Calculations with PBE in the unnamed plane-wave code were made for one candidate after another, to find among 11 crystals of space group P3m1 that contain sulfur one with a transverse speed of sound of 2.4 km/s within 0.1 km/s.

Earlier calculations had already given the volume per atom of every candidate. These values were as follows.

| candidate | volume per atom (Å³) |
|---|---|
| Mg2Cd4TeS5 | 26.7 |
| Cd2TeS | 30.9 |
| Zn3Cd3Se5S | 26.0 |
| Zn2Hg2SeS3 | 24.2 |
| Zn2CdHgS4 | 23.2 |
| Ca2CdHgS4 | 28.9 |
| Mg3TeS2 | 26.5 |
| ZnBe2Cd3Se5S | 23.7 |
| Zn3TeS2 | 23.1 |
| CaTiSO2 | 14.2 |
| Mg3Cd3Se5S | 27.7 |

In earlier results for crystals of space group P3m1 that contain sulfur, those with a larger volume per atom had mostly shown a lower transverse speed of sound. The candidates were selected on this basis.

The first candidate was Mg2Cd4TeS5, with a transverse speed of sound of 2.0 km/s. This was too low, so a crystal with a smaller volume per atom came next: ZnBe2Cd3Se5S, with 23.7 Å³. It gave 2.1 km/s. From the last two results, a straight line gave a volume per atom of roughly 14.7 Å³ for the target. CaTiSO2, with 14.2 Å³, was nearest among those left and gave 3.5 km/s. A linear estimate through the last two results suggested a volume per atom near 21.7 Å³. The nearest remaining candidate, Zn3TeS2 at 23.1 Å³, yielded 2.5 km/s. This was the crystal that had been looked for, and the search ended.